For C (diamond) I look for the pressure that brings the volume per atom to 5.594 Å³, give or take 0.004 Å³, using non-SCC DFTB in DFTB+. My calculations are restricted to 0, 2, 4, 6 and 8 GPa, so the answer has to come from those runs.

Run 1, at 0 GPa, gives 5.681 Å³.

The last result is too high, and pressure lowers the volume per atom. I therefore chose 2 GPa as the next setting. Result: 5.658 Å³.

A straight line through the last two runs reaches the target at about 7.6 GPa. The nearest available setting is 8 GPa, which gives 5.592 Å³.

The result matches the target of 5.594 Å³ closely enough, so I end the search.